The question to be answered is at which biaxial strain in the (0001) plane the mean nearest-neighbour distance of SiGeSn2 (P3m1) reaches 2.627 Å, within 0.001 Å. It is answered by calculations with PBEsol in GPAW. The settings at which a calculation may be performed are restricted to -0.75, 0, +0.75 and +1.5 %.

A first run is made at 0 %, and a value of 2.611 Å is obtained.

It is known that stretching a crystal usually moves its atoms apart. With the current value too low, the setting is therefore moved to +1.5 %, and 2.627 Å is obtained.

Since this lies within the tolerance, no further run is needed.